## Choice of biaxial strain in the (010) plane for a target volume per atom in TaNbO5 (Pmn2_1)

This entry determines, by PBEsol calculations in VASP, the biaxial strain in the (010) plane at which TaNbO5 (Pmn2_1) attains a volume per atom of 13.984 Å³ within 0.030 Å³. For this question I am restricted to runs at -1.5, -0.75, 0, +0.75 and +1.5 %.

Beginning with 0 %, I get 13.838 Å³. Because stretching a crystal usually gives it more volume, a value that is too low tells me which side to search. I choose +1.5 % and obtain 14.153 Å³. On a straight line through the last two runs the target lies at about +0.70 %, so I go to +0.75 %, the nearest setting on offer. It gives 13.992 Å³. This is within the tolerance, so I stop here.